## Searching films with (110) faces that contain oxygen for a target ionisation energy

Which of 16 films with (110) faces that contain oxygen reaches an ionisation energy of 6.836 eV, within 0.100 eV? We answer this with PBEsol in CP2K, calculating one candidate at a time.

Earlier calculations supply these values of the band gap for the candidates:

```
candidate       crystal structure                    film  band gap (eV)
YAsO4(110)               I4_1/amd                  10.0 Å          3.191
Ba2LiReO6(110)              Fm-3m                   5.7 Å          2.211
CdO(110)              zinc blende                   5.4 Å          0.784
NbCoO4(110)                  C2/m                   7.2 Å          0.242
Ba2CaMoO6(110)              Fm-3m                  11.8 Å          2.087
LaVO4(110)               I4_1/amd                   7.9 Å          2.863
Sr2InPO6(110)               Fm-3m                   5.4 Å          1.883
TiO2(110)                       –  12 Å, O at the surface          2.201
Y2Si2O7(110)                 C2/m                   5.4 Å          3.733
ZnMoO4(110)                  P2/c                   7.2 Å          2.314
AlPO4(110)                 C222_1                  10.2 Å          5.020
TiSiO4(110)                  Imm2                   9.7 Å          0.867
SiGeO4(110)                I4_1md                   8.6 Å          2.953
NbNO(110)                  I4_1md                   8.4 Å          1.854
Ta2O5(110)                   Cmmm                   3.7 Å          2.852
ZnO(110)                 P4_2/mnm                   5.9 Å          1.553
```

The search draws on a trend from earlier results: films with (110) faces that contain oxygen with a larger band gap mostly have a higher ionisation energy.

The search begins with TiSiO4(110), which gives 6.185 eV.

Too low, so we choose NbNO(110), whose band gap is larger at 1.854 eV. Its result is 6.624 eV.

A linear estimate through the last two results gives a band gap of about 2.331 eV for the target. ZnMoO4(110), at 2.314 eV, comes closest among those left and yields 8.093 eV.

From a straight line through the last two points, the target lies at a band gap near 1.920 eV. The nearest remaining crystal, Sr2InPO6(110) at 1.883 eV, returns 4.727 eV.

The last two results, joined by a straight line, point to a band gap of about 2.153 eV. Of the candidates left, TiO2(110) lies closest with 2.201 eV. It gives 6.780 eV.

This is the crystal the search looks for, so the search stops.